# Search for a given band gap in crystals of space group R-3m

One candidate at a time, r2SCAN runs in GPAW 26.7.0 look for a crystal among 9 crystals of space group R-3m with a band gap of 5.7 eV, within 0.2 eV. The geometries used here were relaxed with rev-vdW-DF2 beforehand. The mean atomic mass of each candidate is already known:

<table>
<tr><th>candidate</th><th>mean atomic mass (u)</th></tr>
<tr><td>PtTe</td><td>161</td></tr>
<tr><td>NiI2</td><td>104</td></tr>
<tr><td>CdCl2</td><td>61</td></tr>
<tr><td>NiBr2</td><td>73</td></tr>
<tr><td>HgCl2</td><td>90</td></tr>
<tr><td>SnTe</td><td>123</td></tr>
<tr><td>FeCl2</td><td>42</td></tr>
<tr><td>CaCl2</td><td>37</td></tr>
<tr><td>NiCl2</td><td>43</td></tr>
</table>

Since a higher mean atomic mass has mostly meant a smaller band gap for crystals of space group R-3m in earlier results, the next candidate is picked by its mean atomic mass. First candidate: CdCl2, with a band gap of 4.0 eV. The result is too low. Next comes CaCl2, whose mean atomic mass is lower (37 u). It gives 5.7 eV. This crystal is the one the search was looking for.